I wanted the biaxial strain in the (0001) plane at which Ta2C (CdI2 type) has a c-axis Drude plasma energy of 4.065 eV, to within 0.010 eV. To find it, I ran r2SCAN in the unnamed plane-wave code. Runs are possible at -3.6, -2.4, -1.2 and 0 % and at no other settings.

The first run, at 0 %, gives 4.184 eV.

The next run uses -2.4 % and gives 4.069 eV. I chose it because the first run, made at the extreme setting, gave a result that was too high, so only settings on one side were left.

This meets the target of 4.065 eV within the tolerance, and I stopped after two runs.